**Finding the biaxial strain in the (10-10) plane that gives MnFeAs (P-62m) the wanted in-plane stress**

Here's a search for the biaxial strain in the (10-10) plane at which MnFeAs (P-62m) has an in-plane stress of -6.628 GPa (tolerance 0.600 GPa). All runs are PET-OMat-S, done in UPET 0.3.1. For reference, the setup only allows runs at -3, -1.5, +1.5 and +3 %.

Starting at +1.5 %, the result is 2.870 GPa.

As the value is too high and more stretching needs more tensile stress, the search shifts to -3 %. That run gave -6.848 GPa.

This one is inside the tolerance, which ends the search.